The aim is to find the share of W replaced by Mo that brings the basal-plane Drude plasma energy of WC (WC type) to 4.3 eV within 0.1 eV, using PBE calculations performed in GPAW 26.7.0. The available runs are restricted to the settings 0, 33.3, 66.7 and 100 %.

A first calculation at 33.3 % gives 3.4 eV. As the value is too low and its dependence on the setting is not yet known, the next run is placed at 100 %. It gives 4.3 eV. The value is within the tolerance of the target, so the search stops here, after two runs in total.